# Determination of the pressure yielding a specified mean nearest-neighbour distance for Si3SnO8 (R3m)

For Si3SnO8 (R3m), the pressure that brings the mean nearest-neighbour distance to 1.6082 Å within 0.0010 Å was sought through calculations with LDA in VASP 6.6.1. Only the values 0, 2.5, 5 and 7.5 GPa can be sampled in the calculations.

The first run, at 0 GPa, gave 1.6257 Å. The result up to this point was too high. This, together with the fact that pressure usually brings the atoms closer together, led to 2.5 GPa being calculated next, and 1.6165 Å was obtained. A linear estimate from the last two runs places the target near 4.8 GPa. The run was made at 5 GPa, the closest setting available, and gave 1.6081 Å. With this, the target was reached to within the tolerance after three runs in total.

A complete list of the runs, arranged in order of execution, is given in the following table.

| pressure (GPa) | mean nearest-neighbour distance (Å) |
|---|---|
| 0 | 1.6257 |
| 2.5 | 1.6165 |
| 5 | 1.6081 |